At which biaxial strain in the (001) plane does the in-plane stress of ScNbPb2O6 (Amm2) reach 4.848 GPa, within 0.500 GPa? Calculations with PBEsol in GPAW answer this. Calculations are available only at -2, -1, +1 and +2 %.

A first run at -2 % yields -5.362 GPa. So far the result is too low, and more stretching needs more tensile stress. The search therefore continues with +1 %, giving 2.422 GPa. A straight line through the last two runs reaches the target at about +1.9 %. The nearest available setting, +2 %, gives 4.656 GPa. That is close enough to 4.848 GPa. The search needed three runs in all.

The following table gives every run in the sequence in which it was carried out.

| strain (%) | in-plane stress (GPa) |
|---|---|
| -2 | -5.362 |
| 1 | 2.422 |
| 2 | 4.656 |